This section searches 16 crystals of space group P-6m2 for a maximum zone-centre phonon frequency without LO shift of 436.4 cm⁻¹ ± 10.0 cm⁻¹. Calculations use rVV10 in the unnamed plane-wave code, one candidate at a time.

Table: volume per atom per candidate, from earlier calculations.

\begin{tabular}{lr}
\hline
candidate & volume per atom (Å³) \\
\hline
ZrSnTe2S2 & 27.1 \\
ReSeS & 19.8 \\
YPbSbI2 & 50.7 \\
WMoTe2Se2 & 23.9 \\
InTe & 37.1 \\
InSe & 30.7 \\
Ti3WTe8 & 28.1 \\
AlBPN & 16.2 \\
NbWMo2S8 & 18.9 \\
TiMo3S8 & 18.8 \\
InPbAsI2 & 42.3 \\
InS & 27.2 \\
ScPbPCl2 & 34.2 \\
WSnS4 & 20.8 \\
WSn3Te8 & 31.3 \\
NbVS4 & 19.1 \\
\hline
\end{tabular}

The choice of the next candidate follows a trend seen in earlier results for crystals of space group P-6m2: a larger volume per atom mostly comes with a lower maximum zone-centre phonon frequency without LO shift.

1. First calculated: ReSeS, with a maximum zone-centre phonon frequency without LO shift of 334.9 cm⁻¹.
2. The value is too low. AlBPN, whose volume per atom is smaller at 16.2 Å³, is calculated next and gives 993.9 cm⁻¹.
3. Fitting a straight line to the last two points gives a volume per atom of about 19.2 Å³. NbVS4, at 19.1 Å³, is the nearest match left. It yields 391.4 cm⁻¹.
4. A straight line through the last two results puts the target at a volume per atom of about 18.9 Å³. Of the candidates left, NbWMo2S8 comes nearest, at 18.9 Å³, and it gives 433.1 cm⁻¹.

This crystal is the one that was looked for.